We search 9 crystals of three elements for a Young's modulus of 79.51 GPa within 10.00 GPa, computing one candidate at a time with PET-OMAD-S in UPET 0.3.1.

Earlier calculations give the formation energy for every candidate. We collect these values in the following table.

| candidate | formation energy (eV/atom) |
|---|---|
| Zn4Te3Se (Amm2) | -0.4534 |
| InSiB (P6_3/mmc) | 0.3245 |
| CuBSe2 (P3m1) | 0.0700 |
| In2AsP (P-4m2) | -0.1961 |
| Mg2HgPt (P6_3/mmc) | -0.4413 |
| Ta4Nb2N3 (C2/m) | -1.0847 |
| Al2BAs3 (P3m1) | -0.0991 |
| Sc4AlN5 (I4/m) | -1.8824 |
| NbCu3Te4 (I-42m) | 0.0036 |

Among crystals of three elements, those with a higher formation energy mostly have a lower Young's modulus in earlier results, and this guides our choice.

The search begins with Sc4AlN5. The calculation yields a Young's modulus of 378.67 GPa. Too high, so you choose In2AsP, whose formation energy is higher at -0.1961 eV/atom. The calculation gives 73.03 GPa. The value is close enough to 79.51 GPa, so this crystal is the answer.